# The strain normal to the plane of GaInSbP (P3m1) as a function of biaxial strain in the (0001) plane

We determine the biaxial strain in the (0001) plane at which the strain normal to the plane of GaInSbP (P3m1) reaches -0.98 %, within 0.10 %, using PET-OMat-S calculations in UPET 0.3.1. Calculations are available only at -2.4, -1.2, +1.2 and +2.4 %.

The first run, at -2.4 %, gives 1.05 %. The value so far is too high. Since a crystal that is stretched in a plane usually gets thinner across it, the next run used +1.2 %, which gave -0.47 %. A straight line through the last two runs reaches the target at about +2.4 %. The nearest available setting, +2.4 %, gives -0.94 %. This result lies within the tolerance, which ends the search after three runs.